The goal is to find the pressure that brings the lattice parameter c of Ti3Al (P6_3/mmc) to 4.534 Å, with a tolerance of 0.002 Å. Each run is an LDA calculation in ABINIT. The available runs cover 0, 1.5, 3 and 4.5 GPa, and no other settings.

We start at 0 GPa and get 4.565 Å. At this point the result is too high, and pressure usually shortens the lattice parameters. The search therefore continues with 3 GPa, which yields 4.534 Å. That is close enough to the target of 4.534 Å, and we stop after two runs.